Among 13 crystals of three elements, we look for one with a volume per atom of 12.0 Å³ within 1.0 Å³. The volume per atom is calculated for one candidate at a time with r2SCAN in the unnamed plane-wave code.

The mean atomic mass is available for all candidates and appears in the following table.

```json
[
  {"candidate": "Zr2NbO6", "structure": "Immm", "mean atomic mass (u)": 41},
  {"candidate": "ZnSe2O5", "structure": "Pbcn", "mean atomic mass (u)": 38},
  {"candidate": "K2PdBr4", "structure": "P4/mmm", "mean atomic mass (u)": 72},
  {"candidate": "VNiO3", "structure": "R-3", "mean atomic mass (u)": 32},
  {"candidate": "CuAuSn", "structure": "R-3m", "mean atomic mass (u)": 126},
  {"candidate": "Hf3CN2", "structure": "P-3m1", "mean atomic mass (u)": 96},
  {"candidate": "HgCdTe2", "structure": "P-4m2", "mean atomic mass (u)": 142},
  {"candidate": "LaRhO3", "structure": "Pnma", "mean atomic mass (u)": 58},
  {"candidate": "AgNbO3", "structure": "Fd-3m", "mean atomic mass (u)": 50},
  {"candidate": "LiZrTa", "structure": "P6_3/mmc", "mean atomic mass (u)": 93},
  {"candidate": "Ba2HfS4", "structure": "I4/mmm", "mean atomic mass (u)": 83},
  {"candidate": "YAl3N4", "structure": "Pm-3m", "mean atomic mass (u)": 28},
  {"candidate": "LiHO", "structure": "R3m", "mean atomic mass (u)": 8}
]
```

Earlier results are available for crystals of three elements. They show that the volume per atom mostly rises with the mean atomic mass, so a higher mean atomic mass points to a larger volume per atom. This guides the selection.

The first candidate is Zr2NbO6, with a volume per atom of 10.7 Å³. Too low a result calls for a higher mean atomic mass. The candidate LaRhO3, at 58 u, gives 12.5 Å³. The result agrees with the target of 12.0 Å³ within the tolerance. This crystal is the one looked for.